The aim is to find the share of Ti replaced by Hf at which Ti3VO8 (C2/m) has a lattice parameter a of 9.33 Å, to within 0.01 Å. Calculations use PET-OMat-S in UPET. Calculations can be done at 0, 33.3, 66.7 and 100 % only, which sets the resolution of the answer.

The first run, at 0 %, gives 9.25 Å.

Run one was made at the edge of the available settings. Its value was too low, which leaves settings on one side only. Setting 33.3 % comes next and gives 9.33 Å. This is within the tolerance, so the search stops here.